Which of 12 selenium-doped crystals has a change in volume per atom of 7.654 % within 0.200 %? The change in volume per atom is calculated with r2SCAN in the unnamed code, one candidate at a time. Previously calculated distances to the site's neighbours of the candidates are given in the table below.

\begin{tabular}{lrrr}
\hline
candidate & crystal structure & defect & mean distance to neighbours (Å) \\
\hline
ReB2 & P6\_3/mmc & Se-doped, cell of 24 atoms & 2.09 \\
CdAg2SiS4 & Pmn2\_1 & Se-doped, cell of 32 atoms & 2.27 \\
Ba3ZnN2O & P4/mmm & Se-doped, cell of 28 atoms & 2.22 \\
In6As5P & P3m1 & Se-doped, cell of 48 atoms & 2.76 \\
K2PdBr4 & P4/mmm & Se-doped, cell of 28 atoms & 2.35 \\
BeO & P4\_2/mnm & Se-doped, cell of 32 atoms & 2.03 \\
BaCu2O2 & I4\_1/amd & Se-doped, cell of 30 atoms & 2.25 \\
Zr2S & CdI2 type & Se-doped, cell of 27 atoms & 2.66 \\
Cu3PS4 & Pmn2\_1 & Se-doped, cell of 32 atoms & 2.36 \\
ScAlGa2In2N6 & Cm & Se-doped, cell of 36 atoms & 2.54 \\
Mg2AsN3 & Cmc2\_1 & Se-doped, cell of 48 atoms & 2.36 \\
CdSiP2 & I-42d & Se-doped, cell of 40 atoms & 2.67 \\
\hline
\end{tabular}

Earlier results for selenium-doped crystals show that those with a larger distance to the site's neighbours mostly have a smaller change in volume per atom, which guides the choice.

First, Se-doped Cu3PS4 is calculated, giving 1.123 %.

The value falls short of the target, so Se-doped ReB2, with a smaller distance to the site's neighbours of 2.09 Å, comes next and gives 5.042 %.

This is too low, so a crystal with a smaller distance to the site's neighbours follows: Se-doped BeO (2.03 Å), which gives 7.700 %.

This is the crystal sought, and the search ends.